### A crystal with the wanted formation energy among crystals of space group R-3m

Which of these 14 crystals of space group R-3m has a formation energy of -1.1692 eV/atom, within 0.0600 eV/atom? The formation energy is calculated with PBE in VASP 6.6.1, one candidate at a time. The mean nearest-neighbour distance of every candidate is already known from earlier calculations:

```
candidate,mean nearest-neighbour distance (Å)
Hf3N2,2.2718
Ti4AlW2Sn,2.7377
Zr2Hf2C3N,2.3085
Zr5CN4,2.3001
LiAlTe2,2.8700
Ta3Al3N8,1.9899
ZnPbSe2,2.8221
Ca2Hg3Ge,3.1353
NbCr,2.6169
ZrHf2N2,2.2685
TiTaN2,2.1583
MnCuS2,2.4910
Zr4HfN5,2.2815
NaLi7O4,1.8399
```

Since earlier results for crystals of space group R-3m show a larger mean nearest-neighbour distance mostly going with a higher formation energy, the search follows that pattern when choosing candidates.

The search begins with Zr4HfN5, at -1.7638 eV/atom. The result is below the target, so the next candidate should have a larger mean nearest-neighbour distance. NbCr, with 2.6169 Å, comes out at 0.4231 eV/atom. A linear estimate from the last two results points to a mean nearest-neighbour distance of about 2.3727 Å. The closest remaining candidate is Zr2Hf2C3N, at 2.3085 Å, and it gives -1.2107 eV/atom. This is the crystal the search was after, found after three runs.